### Screening of crystals that contain carbon for a target minimum direct gap

Question: which of 9 crystals that contain carbon has a minimum direct gap of 1.13 eV, within 0.09 eV? The minimum direct gap is calculated with revTPSS in VASP 6.6.1, one candidate at a time. All structures had been relaxed with PBE before these calculations. Candidates and their known mean atomic mass:

```
candidate,structure,mean atomic mass (u)
TiSiC2,P6_3mc,25.0
HfC,zinc blende,95.3
SiC,wurtzite,20.0
VGaC2,P6_3mc,36.2
NbGaC2,P6_3mc,46.7
SiC,R3m,20.0
TiSiC2,R3m,25.0
CsY2AsC,P4mm,79.5
TaGaC2,P6_3mc,68.7
```

Among crystals that contain carbon, a higher mean atomic mass mostly goes with a smaller minimum direct gap, according to earlier results. The choice of the next candidate follows this trend.

The search begins with SiC (R3m), for which the calculated minimum direct gap is 2.79 eV. This is too high, so a crystal with a higher mean atomic mass is next: TaGaC2, with a mean atomic mass of 68.7 u. It gives 1.10 eV. This is within the tolerance of the target, so this crystal is the one sought.